Runs with PET-OMAD-S in UPET 0.3.1 were used to locate the biaxial strain in the (001) plane at which the volume per atom of HfO2 (P4_2/nmc) equals 11.271 Å³ to within 0.020 Å³. Runs are restricted to the following settings: 0, +0.75, +1.5 and +2.25 %.

The first run is at 0 % and gives 10.866 Å³. So far the value is too low. The next setting follows from the fact that stretching a crystal usually gives it more volume, which points to +0.75 %. Its result is 10.999 Å³.

A linear estimate from the last two points puts the target near +2.28 %. The closest setting that can be run is +2.25 %, and it gives 11.263 Å³. That is within the tolerance, so the search stops here.